Of 12 crystals that contain hydrogen, I want the one whose effective hole mass is 0.14 mₑ, within 0.02 mₑ. Calculations with PBE in VASP are done for one candidate at a time.

The following table shows the band gap of the candidates, as obtained in earlier calculations.

\begin{tabular}{lrr}
\hline
candidate & structure & band gap (eV) \\
\hline
Li4AsH & I4\_1/a & 0.962 \\
AlGa3H12 & R-3m & 0.742 \\
YH3O3 & P6\_3/m & 3.781 \\
Sr4H4Br3Cl & I4mm & 3.939 \\
Y2GaH9 & P-3m1 & 2.087 \\
AlGaH6 & Imma & 1.139 \\
Na4LiH5 & I4/mmm & 3.651 \\
CsTlHBr & P4mm & 1.819 \\
CaGaGeH & P3m1 & 0.456 \\
NaAgPdH4 & P4/nmm & 0.644 \\
Sr2H2BrCl & P4mm & 4.070 \\
SrMg2SnH8 & P-3m1 & 1.157 \\
\hline
\end{tabular}

The choice is guided by earlier results for crystals that contain hydrogen. In these, crystals with a larger band gap mostly also have a larger effective hole mass.

Starting with Sr4H4Br3Cl, the effective hole mass is 0.81 mₑ. That is too high, so the next candidate should have a smaller band gap: CaGaGeH, with 0.456 eV. It gives 0.14 mₑ. With this, the crystal that meets the target of 0.14 mₑ is found, and the search ends.